For Mg3H4O5 (P-3m1), the strain along [1-100] under uniaxial stress required to bring the band gap to 3.99 eV, within 0.01 eV, was established by a series of PBE+D3(BJ) calculations with VASP 6.6.1. No runs are possible at settings other than 0, +0.8, +1.6 and +2.4 %.

A value of 4.09 eV resulted from the initial run at 0 %.

The first run sat at the edge of the available settings and exceeded the target. The search therefore moved inward to +1.6 %, where the result was 4.01 eV.

A further step in the same direction was taken to +2.4 %, because the previous one had fallen short. This gave 3.96 eV.

No setting was found that meets the tolerance. The results for +1.6 % and +2.4 %, two neighbouring settings, lie on either side of 3.99 eV. With 4.01 eV, +1.6 % comes closest. Interpolating linearly between the two results gives an estimate of about +1.92 %.